## Finding the strain along [100] under uniaxial stress that gives CoNiPt2Ge4 (Pm) a desired transverse strain

The question addressed here is at which strain along [100] under uniaxial stress the transverse strain of CoNiPt2Ge4 (Pm) reaches −0.623 %, within 0.070 %, and it is answered by PET-OMat-S calculations in UPET. Calculations are available only at -1.6, -0.8, +0.8 and +1.6 %, so the answer can be given only in terms of these settings.

A first calculation at −0.8 % gives a value of 0.386 %. The present value is too high. Given that a crystal that is stretched in one direction usually shrinks across it, the appropriate step is towards +0.8 %, and the run at that setting returned −0.386 %.

A linear estimate based on the last two runs puts the target near +1.29 %. Since the closest setting available is +1.6 %, the run is made there, with a result of −0.758 %. Since the target of −0.623 % falls between the results at +0.8 % and +1.6 %, two adjacent settings, and neither is within the tolerance, the search concludes without a match. The nearer of the two is +1.6 %, which gave −0.758 %, and a linear interpolation suggests that the target would be reached near +1.31 %.